### A chosen lattice parameter c for AlN (wurtzite), reached by varying the pressure

The target for AlN (wurtzite) is a lattice parameter c of 4.962 Å, within 0.002 Å. The setting to find is the pressure, and r2SCAN calculations in VASP are used for it. Only a fixed set of settings can be run here: 0, 1.5, 3, 4.5 and 6 GPa.

Run one is at 0 GPa and yields 4.975 Å.
The value so far is too high. Since pressure usually shortens the lattice parameters, the next setting to try is 3 GPa. It gives 4.950 Å.
The last two runs, joined by a straight line, point to about 1.6 GPa. So the next run is at 1.5 GPa, the nearest setting available, and it gives 4.962 Å.
That is within the tolerance, so the search stops here.